We want to find the pressure at which the lattice parameter c of KLuS2 (R-3m) reaches 21.45 Å, within 0.02 Å. We answer this with calculations using PBEsol in SIESTA 5.4.2. Only the following settings are possible for the runs: 0, 0.5, 1 and 2 GPa.

At 0 GPa, the first run gives 21.75 Å. The value so far is too high. We know that pressure usually shortens the lattice parameters. So the next run used 0.5 GPa. It gave 21.66 Å. We draw a straight line through the last two results. It meets the target at about 1.67 GPa. So we run at 2 GPa, the closest available setting, and get 21.44 Å. That is close enough to the target of 21.45 Å. The search stops here.